### Matching a required formation energy across crystals that contain niobium

We sought to identify which of 12 crystals that contain niobium has a formation energy of −2.619 eV/atom, to within 0.100 eV/atom, by calculating the formation energy of one candidate at a time with PBEsol in CP2K 2026.2. Prior calculations have established the mean nearest-neighbour distance of all the candidates, and we summarise them as follows.

\begin{tabular}{lrr}
\hline
candidate & structure & mean nearest-neighbour distance (Å) \\
\hline
NbBS4 & I4\_1/amd & 2.015 \\
NbCoAgRh & Pmmm & 2.670 \\
TaNb3O8 & C2/m & 2.012 \\
Ta3NbAl4 & I4/mmm & 2.813 \\
Sc2TaNbO8 & Cm & 1.931 \\
Na2TaNbO6 & Fm-3m & 2.128 \\
Sr2NbSbO6 & I4/m & 2.141 \\
NbAl & P4/mmm & 2.822 \\
ZrNb2Mo3N6 & P3m1 & 2.169 \\
TaNbPC & P-6m2 & 2.313 \\
Ta2NbAs2P & Pm & 2.480 \\
Ta3NbSi4 & Pmmm & 2.556 \\
\hline
\end{tabular}

In previous work on crystals that contain niobium, crystals with a larger mean nearest-neighbour distance were found for the most part to have a higher formation energy. This observation informed the order in which candidates were examined. Ta3NbSi4 was calculated first, with a formation energy of −0.115 eV/atom. With the result above the target, the search moved to Sc2TaNbO8, whose mean nearest-neighbour distance is smaller at 1.931 Å, and obtained −3.226 eV/atom. Joining the last two results by a straight line gives a mean nearest-neighbour distance of approximately 2.053 Å for the target. The candidate nearest to this, NbBS4 (2.015 Å), returned −0.683 eV/atom. A linear estimate based on the two latest results puts the target near a mean nearest-neighbour distance of 1.951 Å. The nearest remaining candidate is TaNb3O8, with 2.012 Å, which yielded −2.639 eV/atom. This crystal thus satisfies the target of −2.619 eV/atom and concludes the search.